# Search for a prescribed elastic constant C44 among crystals with the half-Heusler structure

r2SCAN calculations in GPAW, one candidate at a time, are used to find which of 9 crystals with the half-Heusler structure reaches an elastic constant C44 of 56.9 GPa within 2.0 GPa.

Earlier calculations give the mean nearest-neighbour distance of each candidate:

```
candidate  mean nearest-neighbour distance (Å)
ZrCoP                                    2.458
YNiSb                                    2.739
LiMgSn                                   2.768
NaAlGe                                   2.738
LiInGe                                   2.734
LiMgAs                                   2.674
ScNiBi                                   2.689
TaFeSb                                   2.563
YPtSb                                    2.850
```

For crystals with the half-Heusler structure, earlier results link a larger mean nearest-neighbour distance mostly to a lower elastic constant C44. This guides the selection. The calculation begins with ZrCoP and yields 83.7 GPa. The result exceeds the target. Next is TaFeSb, with a larger mean nearest-neighbour distance of 2.563 Å, which yields 82.8 GPa. To lower the result, the next candidate has a larger mean nearest-neighbour distance: ScNiBi at 2.689 Å, yielding 57.8 GPa. ScNiBi satisfies the target of 56.9 GPa, giving 57.8 GPa.